**Searching crystals of space group F-43m for a target density of states near the Fermi level**

Our task is to find, among 12 crystals of space group F-43m, a crystal with a density of states near the Fermi level of 0.61 states/eV per atom, within 0.03 states/eV per atom. Each candidate is calculated in turn with PBE, using Elk 10.4.9. Before these calculations were made, the crystal structures had been relaxed with a different method, PBEsol.

We already know the mean atomic mass of all the candidates, and it is given in the following table.

```
candidate,mean atomic mass (u)
TiGaAgPd,82.97
GaAgPtRu,118.44
Li2GaPd,47.51
Li2AlRu,35.48
Li2AlRh,35.94
AlAgPtRu,107.75
TiAlAgPd,72.28
TiAlWMo,88.66
TaIrWMo,163.24
Li2GaAu,70.14
Li2GaPt,69.67
TaRhWMo,140.91
```

Since earlier results for crystals of space group F-43m mostly pair a higher mean atomic mass with a higher density of states near the Fermi level, we can use the mean atomic mass to steer the search among these candidates. Beginning with TiAlWMo, we find a density of states near the Fermi level of 1.02 states/eV per atom. As the last result is too high, we pick Li2AlRh, whose mean atomic mass of 35.94 u is lower, and find 0.33 states/eV per atom. The straight line through the two most recent results reaches the target at a mean atomic mass of about 57.33 u. Choosing the nearest remaining crystal, Li2GaPd with 47.51 u, we find 0.36 states/eV per atom. Since the value is too low, the search turns to a higher mean atomic mass, choosing TiAlAgPd (72.28 u). It gives 0.55 states/eV per atom. If we draw a straight line through the last two results, the target falls at a mean atomic mass of roughly 80.10 u. The closest remaining candidate is TiGaAgPd, at 82.97 u, which yields 0.57 states/eV per atom. So the search comes to an end without finding the crystal. If the guiding rule holds, its mean atomic mass ought to lie between 82.97 u and 88.66 u, and the results gathered so far agree with that, but no candidate we have not yet tried has a mean atomic mass in this range. The closest value we obtained was 0.57 states/eV per atom, for TiGaAgPd.